### Determination of the biaxial strain in the (0001) plane at which ZrTiS4 (P-3m1) attains a specified mean nearest-neighbour distance

Calculations with LDA in VASP 6.6.1 are used to establish the biaxial strain in the (0001) plane that gives ZrTiS4 (P-3m1) a mean nearest-neighbour distance of 2.488 Å, to within 0.001 Å. No settings other than 0, +1, +2 and +3 % are available for runs.

At 0 %, a value of 2.467 Å is obtained. Because stretching a crystal usually moves its atoms apart, a value that is too low indicates on which side the search should continue. Accordingly, +2 % is tried next, and 2.481 Å is obtained. From a straight line through the two latest points, the target is expected at about +3.0 %. A run at +3 %, the nearest possible setting, gives 2.488 Å. Agreement with the target within the tolerance is reached, and the search is closed, three runs having been made.